Choosing the biaxial strain in the (11-20) plane that gives MoSe2 (P6_3/mmc) a target density

We want the biaxial strain in the (11-20) plane that brings the density of MoSe2 (P6_3/mmc) to 7.238 g/cm³, with a tolerance of 0.040 g/cm³. To find it, we run calculations with MACE-MPA-0+D3(BJ) in MACE at several settings. Keep in mind that results can be obtained for -3, -1.5, 0, +1.5 and +3 % only, so those are the settings we can check.

As a starting point we take 0 %, which gives 6.900 g/cm³.
With the result too low, we use a piece of physics: stretching a crystal usually lowers its density. That puts the next setting at -3 %, and the calculation gives 7.251 g/cm³.
This is within the tolerance, so the search ends here.
If we interpolate between the runs, the value 7.238 g/cm³ itself lies at about -2.89 %.